At what share of W replaced by Mo does WO3 (P2_1/c) reach a band gap of 1.804 eV, within 0.006 eV? Calculations with PBE+rVV10L+U in VASP can answer that, as follows. Only the following settings can be run: 0, 50, 75 and 100 %.

Starting at 0 %, the calculation gives 1.691 eV. At an end of the range, the first value was too low. There is nothing further out to try, so the search steps inward to 50 %, where the value is 1.803 eV. This result is close enough to 1.804 eV, and the search ends after two runs.